Among 10 crystals of two elements we look for a crystal whose bulk modulus is 191 GPa to within 9 GPa. Each candidate is calculated separately with r2SCAN, using the unnamed plane-wave code. The volume per atom of each candidate is known from earlier calculations and is listed below.

```json
[
  {"candidate": "TlF (Pbcm)", "volume per atom (Å³)": 21.9},
  {"candidate": "GeO2 (rutile)", "volume per atom (Å³)": 9.3},
  {"candidate": "TaN (P-6m2)", "volume per atom (Å³)": 10.8},
  {"candidate": "MoP (P-6m2)", "volume per atom (Å³)": 14.4},
  {"candidate": "GaP (R-3m)", "volume per atom (Å³)": 20.4},
  {"candidate": "Be2C (antifluorite)", "volume per atom (Å³)": 6.7},
  {"candidate": "NaBr (rock salt)", "volume per atom (Å³)": 26.3},
  {"candidate": "Ti3Al (Fm-3m)", "volume per atom (Å³)": 16.6},
  {"candidate": "MgO (P6_3/mmc)", "volume per atom (Å³)": 11.0},
  {"candidate": "ZnO (P4_2/mnm)", "volume per atom (Å³)": 12.3}
]
```

For crystals of two elements, earlier results suggest that a larger volume per atom usually comes with a lower bulk modulus, so the choice follows that trend. First, GaP is calculated, with a bulk modulus of 80 GPa. The result is below the target. The next candidate should have a smaller volume per atom, and MoP (volume per atom 14.4 Å³) gives 226 GPa. The last two points, taken on a straight line, give about 15.8 Å³ as the volume per atom for the target. The nearest remaining crystal is Ti3Al, at 16.6 Å³, and it yields 114 GPa. After three runs, the search stops. The guiding rule, applied to the results so far, calls for a volume per atom between 14.4 Å³ and 16.6 Å³, and no candidate that remains untried has a volume per atom in that interval. The nearest value was found for MoP: 226 GPa.